At which biaxial strain in the (100) plane does the mean nearest-neighbour distance of WSiGe (I4mm) come to 2.628 Å, within 0.002 Å? We answer this with PET-MAD-S 1.6 calculations in UPET. Runs are available at 0, +0.75, +1.5 and +2.25 % and at no other setting.

The first run, at +1.5 %, gives 2.641 Å. The value so far is too high. Since stretching a crystal usually moves its atoms apart, the search moves to 0 %, which gives 2.622 Å.

Drawing a straight line through the last two results places the target near +0.47 %. We take +0.75 %, the nearest setting we can use, and obtain 2.632 Å. The search ends without a suitable setting. The target of 2.628 Å lies between the results for 0 % and +0.75 %, which are neighbours, but neither falls within the tolerance. The closest is +0.75 %, with 2.632 Å, and a straight line between the two results reaches the target at about +0.45 %.